Among 12 crystals of the Cu3Au type that contain iridium, we want the one whose density lies within 0.300 g/cm³ of 18.351 g/cm³. We calculate the density for one candidate at a time with PBE, using VASP.

For each candidate the mean atomic mass is known in advance. The values are as follows.

| candidate | mean atomic mass (u) |
|---|---|
| Ir3Ru | 169.43 |
| NbIr3 | 167.39 |
| FeIr3 | 158.13 |
| Pd3Ir | 127.87 |
| Co3Ir | 92.25 |
| Ni3Ir | 92.07 |
| Pt3Ir | 194.37 |
| Ir3Si | 151.19 |
| PtIr3 | 192.94 |
| NiIr3 | 158.84 |
| TaIr3 | 189.40 |
| PdIr3 | 170.77 |

Among crystals of the Cu3Au type that contain iridium, a higher mean atomic mass has mostly gone with a higher density in earlier results, and this guides which candidate to try next.

The first candidate is Pt3Ir, and its density comes out at 21.056 g/cm³. Too high. We move to a crystal with a lower mean atomic mass, namely NbIr3 (167.39 u), which gives 18.441 g/cm³. This crystal falls within the tolerance of the target, so the search ends with it.